### HgTe (wurtzite): adjusting the share of Hg replaced by Cd to set the volume per atom

The question is at which share of Hg replaced by Cd the volume per atom of HgTe (wurtzite) reaches 33.98 Å³, within 0.01 Å³. I answered it with Stillinger-Weber calculations in LAMMPS. We can run the calculations at 0, 16.7, 66.7, 83.3 and 100 % and at no other setting.

Starting at 66.7 %, the result is 33.89 Å³.

That is too low, and one run does not show which way to go, so the second run is at 100 %. It gives 33.97 Å³.

The value is acceptably close to 33.98 Å³, so no further runs are needed.